Screening crystals of two elements for a given density

Here we search 13 crystals of two elements for a density of 17.1 g/cm³, allowing 0.4 g/cm³. The calculations use PBE in VASP 6.6.1 and treat one candidate at a time.

For every candidate the mean atomic mass is known in advance, as listed below.

\begin{tabular}{lr}
\hline
candidate & mean atomic mass (u) \\
\hline
Si4F (P6mm) & 26.3 \\
ZrF (CsCl type) & 55.1 \\
Zr3N (Cu3Au type) & 71.9 \\
In2W (I4/mmm) & 137.8 \\
Na4Hg (P-6m2) & 58.5 \\
FeP3 (Cu3Au type) & 37.2 \\
B3N2 (P-62m) & 12.1 \\
RuOs2 (cubic Laves) & 160.5 \\
SiSn2 (P-6m2) & 88.5 \\
CdSe4 (I4/m) & 85.7 \\
TiAl3 (Fm-3m) & 32.2 \\
AlPd4 (Im-3m) & 90.5 \\
TmI4 (Fmmm) & 135.3 \\
\hline
\end{tabular}

For crystals of two elements, earlier results suggest a simple trend: the mean atomic mass and the density tend to rise together, so a higher mean atomic mass mostly means a higher density. We let this trend guide the search.

The first candidate is ZrF, and its density comes out as 6.1 g/cm³.

The result is below the target. We therefore choose a candidate with a higher mean atomic mass, namely RuOs2 at 160.5 u, and obtain 17.4 g/cm³.

The result lies within the tolerance, which makes this the crystal sought. No further candidates need to be checked.